# Searching crystals of space group I-4 for a given Debye temperature

I searched 11 crystals of space group I-4 for a Debye temperature of 127.6 K, with a tolerance of 10.0 K, calculating one candidate at a time with PBEsol in the unnamed code. These are the candidates and their mean atomic mass, which I already had.

| candidate | mean atomic mass (u) |
|---|---|
| CdCuAgSiS4 | 55 |
| NaGa2AgTe4 | 98 |
| GaAuSiSe4 | 87 |
| Zn2GeSnAs4 | 78 |
| ScBiO4 | 53 |
| Al4GaAs5 | 55 |
| Al4GaN5 | 25 |
| GaAgSiSe4 | 75 |
| BeCu2GeTe4 | 90 |
| LiAgB2S4 | 33 |
| Al4GaP5 | 33 |

Earlier results for crystals of space group I-4 suggest that the Debye temperature is mostly lower when the mean atomic mass is higher. That guided my choice.

I began with Al4GaP5. Its Debye temperature comes out at 504.8 K. With the value too high, the next candidate is GaAgSiSe4, with a higher mean atomic mass (75 u). It yields 214.2 K. The straight line through the last two points hits the target around a mean atomic mass of 88 u. GaAuSiSe4 is closest among the rest, with 87 u, and gives 206.7 K. This is too high, so a crystal with a higher mean atomic mass is next: NaGa2AgTe4, with 98 u. It gives 133.9 K. So this crystal is the answer, after four runs.